Among 16 crystals of four elements, I search for a minimum direct gap of 2.5 eV within 0.1 eV, using rSCAN in GPAW for one candidate after another. The calculations start from structures previously relaxed with HSE06.

The table gives the known mean atomic mass of each candidate.

| candidate | mean atomic mass (u) |
|---|---|
| SrAu2SiS4 (I222) | 80 |
| AlGaIn2N4 (Cmmm) | 48 |
| Au2SiPbS4 (I222) | 95 |
| Sc2In2P3F3 (C2) | 47 |
| Zr4PdPt3Ge4 (P-43m) | 112 |
| Hf4PdPt3Ge4 (P-43m) | 141 |
| ZnCu2SiTe4 (I-42m) | 91 |
| Ba2ZrSnO6 (P4/mmm) | 58 |
| HfZn2SiO6 (R3) | 43 |
| SrNbNO2 (P4mm) | 45 |
| Li6PIO5 (F-43m) | 22 |
| CaNbNO2 (P4mm) | 36 |
| AlAgHg2S4 (I-42m) | 83 |
| Ti4PdPt3Ge4 (P-43m) | 98 |
| AlAuHg2S4 (I-42m) | 94 |
| Zn2SiSnO6 (R3) | 37 |

For crystals of four elements, a higher mean atomic mass has mostly gone with a smaller minimum direct gap in earlier results, and this guided my choice. My first calculation is for Au2SiPbS4 and gives 1.8 eV. Since the value is below the target, I choose AlAgHg2S4, whose mean atomic mass is lower at 83 u. Its result is 1.0 eV. The result for AlAgHg2S4 moved away from the target, against the rule of thumb, so the mean atomic mass is not all that counts. I continue the search. Since the value is below the target, I choose AlGaIn2N4, whose mean atomic mass is lower at 48 u. Its result is 1.1 eV. The last result falls short, so I turn to CaNbNO2, whose mean atomic mass of 36 u is lower. This gives 2.5 eV. With this result, the search is complete. This is the crystal I was after.